Finding the thickness of a film with (010) faces that gives SrN6 (Fddd) a set minimum direct gap

Which thickness of a film with (010) faces gives SrN6 (Fddd) a minimum direct gap of 4.019 eV, within 0.020 eV? Each run is an r2SCAN calculation in the unnamed plane-wave code. Only the settings 5.7, 8.6, 11.5 and 14.4 Å are open for runs.

Starting at 5.7 Å, the result is 4.455 eV.
First run at an extreme setting: the value is too high. All remaining settings lie on one side of it. Next is 11.5 Å, with a result of 4.061 eV.
Continuing in the same direction to 14.4 Å gives 4.008 eV.
That lies close enough to the target of 4.019 eV, and the search stops here after three runs.